This section searches 11 crystals that contain tin for a formation energy of −2.00 eV/atom within 0.10 eV/atom. Each candidate is calculated in turn with PBEsol in Quantum ESPRESSO.

For all candidates, the mean atomic mass is known in advance, as the following table shows.

```json
[
  {"candidate": "CuAgAuSn (P3m1)", "mean atomic mass (u)": 122},
  {"candidate": "Mn3Sn2IN (R3m)", "mean atomic mass (u)": 78},
  {"candidate": "Mg2SiSnN4 (P2_1)", "mean atomic mass (u)": 31},
  {"candidate": "Si3Sn2Pb3 (R3m)", "mean atomic mass (u)": 118},
  {"candidate": "SrCaTiSnO6 (Pmmm)", "mean atomic mass (u)": 39},
  {"candidate": "Y2TiSnO6 (R32)", "mean atomic mass (u)": 44},
  {"candidate": "ZnCuSn2O6 (R3)", "mean atomic mass (u)": 46},
  {"candidate": "ScAuSn (half-Heusler)", "mean atomic mass (u)": 120},
  {"candidate": "Pt3Sn2IN (R3m)", "mean atomic mass (u)": 138},
  {"candidate": "VSn3O8 (P2)", "mean atomic mass (u)": 45},
  {"candidate": "CsSnIBrCl (P4/mmm)", "mean atomic mass (u)": 99}
]
```

Earlier results establish a rule that holds for crystals that contain tin: the mean atomic mass and the formation energy mostly rise together. This rule steers the search.

The first candidate is Y2TiSnO6, and its formation energy comes out as −2.71 eV/atom. This is too low, so we turn to a crystal with a higher mean atomic mass: Mn3Sn2IN, with 78 u, which gives 0.05 eV/atom. A linear estimate from the last two results places the target near a mean atomic mass of 53 u. The nearest remaining candidate is ZnCuSn2O6 (46 u), which yields −1.35 eV/atom. The value exceeds the target, so we move to VSn3O8, whose mean atomic mass of 45 u is lower. It gives −1.87 eV/atom. After four runs, the search ends without a match. The results so far and the rule that guides the search place the wanted crystal at a mean atomic mass between 44 u and 45 u, yet none of the untried candidates falls in this range. The closest result is that of VSn3O8, at −1.87 eV/atom.